At which biaxial strain in the (001) plane does the mean nearest-neighbour distance of VB (Cmcm) reach 2.0152 Å, within 0.0004 Å? Calculations with PBE in VASP answer this. Runs are possible only at -0.75, 0, +0.75 and +1.5 %.

A first calculation at −0.75 % returns 2.0097 Å. The value so far is too low. Since stretching a crystal usually moves its atoms apart, the next run moves to 0 %, which gives 2.0125 Å. By a linear estimate, the target lies at about +0.72 %. Running at the nearest setting, +0.75 %, yields 2.0154 Å. This falls within the tolerance, so the search for 2.0152 Å ends with three runs.